The maximum zone-centre phonon frequency without LO shift of Co3IrSi4 (R3) is to be brought to 422.9 cm⁻¹, within 0.7 cm⁻¹, by a suitable choice of biaxial strain in the (0001) plane. The calculations use PBE in VASP. The choice is limited to -3, -2, -1 and 0 %, since these are the only settings at which runs can be made.

The result of the first run, at −3 %, is 440.2 cm⁻¹. The first run used a setting at one end of the available range, and its result was too high. Only settings on one side of it remain, so the next run uses −2 %, which gives 429.2 cm⁻¹. Following a straight line through the last two runs, the target lies near −1.4 %. The next run uses −1 %, the nearest setting, and gives 422.8 cm⁻¹. Since this falls within the tolerance, the search is complete after three runs.